## Finding the biaxial strain in the (11-20) plane that gives Ge (P6_3/mmc) a target density

For Ge (P6_3/mmc) we ask which biaxial strain in the (11-20) plane gives a density of 4.953 g/cm³ within 0.020 g/cm³. The answer comes from a series of PET-OMAD-S calculations carried out in UPET. Only 0, +1.5, +3 and +4.5 % can be chosen as settings for a run.

We start at 0 % and obtain 5.297 g/cm³. The value so far is too high. Since stretching a crystal usually lowers its density, the next run uses +1.5 %, which gives 5.172 g/cm³. A linear estimate from the last two runs puts the target near +4.1 %. We run at +4.5 %, the closest available setting, and get 4.949 g/cm³. With this, we are within the tolerance of the target, and no further runs are needed.